Adjustment of the strain normal to the plane of AlAg (WC type) by variation of the biaxial strain in the (0001) plane

It is to be determined at which biaxial strain in the (0001) plane a strain normal to the plane of -0.7 % ± 0.1 % is obtained for AlAg (WC type). SCAN calculations are run in VASP 6.6.1 for this. Runs can be performed at the following settings only: -1.6, -0.8, +0.8 and +1.6 %.

First, -0.8 % is tried. This gives 0.6 %. Because a crystal that is stretched in a plane usually gets thinner across it, a value that is too high indicates on which side the next setting should lie. The setting +0.8 % was taken and yielded -0.6 %. The target of -0.7 % is reached within the tolerance. No further settings were tried.